At which thickness of a film with (001) faces does the band gap of SiO2 (P4_12_12) come to 5.291 eV, within a tolerance of 0.020 eV? To answer this, a series of HSE06 calculations was run in VASP 6.6.1. Structural relaxation had been performed earlier with PBE, and the resulting crystal structures were used as they were. Calculations are available only at 5.3, 7.1, 8.9 and 10.7 Å, so the answer can be given only in terms of these settings.

The first run, at 8.9 Å, gives 5.233 eV. Since the result is too low and the direction of change is not yet known, a second run is carried out at 5.3 Å, which yields 4.972 eV. The change took the result further from the target, so the next calculation is made on the other side, at 10.7 Å, and returns 5.295 eV. Since this agrees with the target of 5.291 eV within the tolerance, no further runs are needed.

The complete sequence of runs set out above is given in the table below, from the first calculation to the last.

```
thickness (Å)	band gap (eV)
8.9	5.233
5.3	4.972
10.7	5.295
```